**Target volume per atom of ZnCdTe2 (R3m): scan over biaxial strain in the (0001) plane**

The volume per atom of ZnCdTe2 (R3m) was to be brought to 30.32 Å³, within 0.06 Å³, by choice of the biaxial strain in the (0001) plane. The runs used PBEsol in GPAW 26.7.0. Only the settings -3, -2, -1 and 0 % were available for the runs.

A first run at 0 % gave 30.75 Å³. With the value so far too high, the search moved to the side indicated by the physics, because stretching a crystal usually gives it more volume. The run at −2 % gave 29.96 Å³.

The last two runs, joined by a straight line, met the target near −1.1 %. The next run used −1 %, as near as was available, and gave 30.36 Å³. The result fell within the tolerance, and no further runs were needed.